Picking one of the crystals of space group R-3m by its effective electron mass

Which of 9 crystals of space group R-3m has an effective electron mass of 0.391 mₑ, within 0.050 mₑ? To find out, I calculated the effective electron mass for one candidate at a time. I used r2SCAN+rVV10 in VASP. The structures used here come from an earlier relaxation with r2SCAN. Earlier calculations give the band gap for every candidate. We collect them in the following table.

| candidate | band gap (eV) |
|---|---|
| Cs2LiLuCl6 | 5.85 |
| Sc5Al3N8 | 0.80 |
| Sn2SeO3 | 2.06 |
| Rb2LiLuCl6 | 5.82 |
| Ge5SnN8 | 1.81 |
| ZnGeO2 | 0.64 |
| K2LiLuCl6 | 5.67 |
| MgNiO2 | 2.49 |
| Al2CO | 1.19 |

Earlier results for crystals of space group R-3m show a trend. Those with a larger band gap mostly have a larger effective electron mass. We use this to guide the choice.

1. I started with K2LiLuCl6. The calculation gives 0.606 mₑ.
2. This result is too high. So the next candidate should have a smaller band gap. I chose MgNiO2, with a band gap of 2.49 eV. It gives 1.432 mₑ.
3. For MgNiO2, the value went further from the target. This does not fit the rule of thumb. The band gap alone does not decide the result. I continued the search. Since the value is too high, the search moves to a smaller band gap. The next candidate is ZnGeO2, with 0.64 eV. It gives 0.389 mₑ.

This crystal meets the target. No further candidates need to be checked.